Determination of the pressure at which InCu3O2 (Pmma) attains a specified volume per atom

This record addresses the following question: at which pressure does the volume per atom of InCu3O2 (Pmma) reach 13.151 Å³, within 0.200 Å³? The answer is determined by calculations with r2SCAN in VASP 6.6.1. The search is restricted to the computed settings, namely 0, 4, 8 and 16 GPa.

The first run, at 0 GPa, gives 15.501 Å³. As pressure lowers the volume per atom, and the value obtained so far was too high, the search continued with 8 GPa. The result was 13.033 Å³. This value lies within the tolerance of the target, and the search stops after two runs.